The question was at which pressure the density of W2Mo2Se5S3 (P3m1) would reach 8.53 g/cm³, within 0.04 g/cm³. Calculations with PBE+D3(BJ) in VASP were used to answer it. Only the settings 0, 2, 4, 6 and 8 GPa were open to calculation.

At 2 GPa, the first calculation yielded 7.99 g/cm³. The current result was too low. As pressure raises the density, the setting was moved to 6 GPa, where the value came out at 8.38 g/cm³. By a linear estimate through the last two points, the target lay at about 7.5 GPa. At 8 GPa, the nearest setting that could be used, the result was 8.54 g/cm³. It fell within the tolerance, so the search stopped at this point.